Among 14 crystals of space group P-4m2 that contain phosphorus, a volume per atom of 15.086 Å³ (tolerance 0.700 Å³) is sought. Each candidate is calculated in turn with SevenNet-l3i5 using SevenNet.

For all candidates, the mean atomic mass is known beforehand:

| candidate | mean atomic mass (u) |
|---|---|
| GaInP2 | 61.62 |
| Nb4Ni3P8 | 53.03 |
| GaAlP2 | 39.66 |
| GaBP2 | 35.62 |
| AlSbP2 | 52.67 |
| Al2SbP | 51.67 |
| AlBP2 | 24.93 |
| Al4AsP3 | 34.47 |
| In2SbP | 95.59 |
| In4Sb3P | 106.94 |
| CdPbP2 | 95.39 |
| TiAlP2 | 34.20 |
| AlInP2 | 50.94 |
| Li2VCoP2 | 30.95 |

Earlier results for crystals of space group P-4m2 that contain phosphorus show that those with a higher mean atomic mass mostly have a larger volume per atom. This guides the choice.

1. For Al4AsP3, the first candidate, the volume per atom comes out as 21.396 Å³.
2. The value is above the target, so AlBP2 comes next. Its mean atomic mass, 24.93 u, is lower, and its result is 14.863 Å³.

The target value 15.086 Å³ is met by this crystal, and the search stops.